# Tuning the volume per atom of CdF2 (fluorite) through the biaxial strain in the (001) plane

Which biaxial strain in the (001) plane brings the volume per atom of CdF2 (fluorite) to 13.07 Å³, give or take 0.02 Å³? Runs with PBEsol in Quantum ESPRESSO 7.5 settle it. The available runs cover 0, +0.75, +1.5 and +2.25 % and nothing in between.

The first run, at +1.5 %, gives 13.31 Å³. So far the result is too high, and stretching a crystal usually gives it more volume. That points the search toward +0.75 %, where the value becomes 13.19 Å³. A linear estimate based on the last two runs lands at about 0.00 %, so the next run uses 0 %, the nearest available setting. It gives 13.07 Å³. This result falls inside the tolerance, and the search stops here.